### Finding the strain along [100] under uniaxial stress at which GeSnO4 (Cmmm) attains a target volume per atom

The question here is at which strain along [100] under uniaxial stress the volume per atom of GeSnO4 (Cmmm) reaches 10.60 Å³, within 0.01 Å³. I answered it with rigid-ion Morse calculations in LAMMPS. I could run the calculations only at the following settings: -0.8, 0, +0.8 and +1.6 %.

My first calculation was made at 0 % and gave 10.64 Å³. It is known that stretching a crystal usually gives it more volume. Because the current value was too high, this pointed to -0.8 % as the next setting, and the run there gave 10.60 Å³. This is within the tolerance, so the search ended there after two runs.